Which of the crystals of three elements has the wanted Young's modulus

Among 10 crystals of three elements, we look for a Young's modulus of 193.2 GPa within 7.0 GPa. Candidates are run one after another, with PET-OMat-S+D3(BJ) in UPET.

We already have the mean nearest-neighbour distance of every candidate from earlier calculations. The table shows them.

| candidate | structure | mean nearest-neighbour distance (Å) |
|---|---|---|
| GaAlSb2 | R3m | 2.658 |
| HfPtSi | half-Heusler | 2.615 |
| Al4Se3S | Cm | 2.402 |
| Cd2AsP3 | C2 | 2.350 |
| TiWO5 | C2 | 1.877 |
| Si3Ge3N8 | R3 | 1.765 |
| Li2TiF6 | P4_2/mnm | 1.915 |
| Cs2BrCl | R-3m | 3.535 |
| Cd2HgTe3 | P3m1 | 2.828 |
| MgZnO2 | P3m1 | 1.981 |

Among crystals of three elements, mean nearest-neighbour distance and Young's modulus mostly move in opposite directions: a larger mean nearest-neighbour distance tends to mean a lower Young's modulus. This guides our choice.

We calculate Cs2BrCl first and get 14.7 GPa. Too low. Next is Al4Se3S, whose mean nearest-neighbour distance is smaller, at 2.402 Å. The result is 44.3 GPa. That falls short. A smaller mean nearest-neighbour distance should help, so we take Si3Ge3N8 with 1.765 Å. It yields 307.5 GPa. Fitting a straight line to the last two results points to about 2.042 Å in mean nearest-neighbour distance. Among those left, MgZnO2 is nearest with 1.981 Å. Its result is 118.6 GPa. A straight line through the last two results puts the target at a mean nearest-neighbour distance of about 1.896 Å. Of the remaining crystals, TiWO5 comes nearest (1.877 Å). It gives 193.6 GPa. This is the crystal we wanted. We stop here.